The share of Te replaced by S at which the mean nearest-neighbour distance of ZnHg2Te3 (Imm2) reaches 2.47 Å, within 0.01 Å, was sought by calculations at the r2SCAN level with the unnamed plane-wave code. For this search, computations are limited to the settings 0, 33.3, 66.7 and 100 %.

A first calculation was made at 33.3 %, yielding 2.52 Å. The first value lies above the target. To establish which way to proceed, a second run was carried out at 66.7 %. The result was 2.47 Å. This lies within the tolerance, and the search is ended.